Using the unnamed code at the r2SCAN+rVV10 level, we search for the strain along [001] under uniaxial stress at which the minimum optical phonon frequency of CaSe2 (I4/mmm) equals 36.4 cm⁻¹ within 0.8 cm⁻¹. In the present work, only the settings 0, +1, +2 and +3 % were accessible to calculation.

At 0 %, the first result is 24.1 cm⁻¹.

A result that is too low at the outermost setting leaves only one direction open. The subsequent run therefore used +2 %, for which the value was 37.0 cm⁻¹. With this result inside the tolerance, the search is complete after two runs in total.